**Which of the crystals that contain magnesium meets the band gap requirement**

The goal is a band gap of 1.6 eV, within 0.2 eV, and the candidates are 13 crystals that contain magnesium. Calculations with r2SCAN in Quantum ESPRESSO are done for one candidate at a time. Structural relaxation was done in advance with PBEsol, and these calculations start from the relaxed structures.

The following table gives the mean atomic mass of every candidate. These values are known beforehand.

```
candidate	structure	mean atomic mass (u)
MgZnNF	P3m1	30.7
CsMgF3	cubic perovskite	42.8
MgHg3O4	Pm	86.3
Cs2MgH2F2	I4/mmm	47.2
Mg3ZnO4	P4/mmm	25.3
MgSiO3	R3c	20.1
MgZnCd2O4	P3m1	47.3
MgZnCd2S4	P3m1	55.3
MgHgS2	P-4m2	72.3
MgMoN2	P6_3/mmc	37.1
MgZnSi2O6	Cm	24.2
CaMgO4	P2_1/c	21.4
BaMg2P2	P-3m1	49.6
```

The selection is guided by a trend seen in earlier results for crystals that contain magnesium: a higher mean atomic mass mostly comes with a smaller band gap.

Starting with MgZnSi2O6, the calculated band gap is 4.2 eV.

The result is above the target. We therefore move to a crystal with a higher mean atomic mass, namely Cs2MgH2F2 (47.2 u), which gives 4.3 eV.

Contrary to the rule of thumb, Cs2MgH2F2 moved the result further from the target. This shows that the mean atomic mass is not all that matters. We continue. Since the value is too high, the next choice is MgHgS2, with a higher mean atomic mass of 72.3 u. The result is 1.4 eV.

That value is close enough to 1.6 eV, so this crystal is the one sought, found after three runs.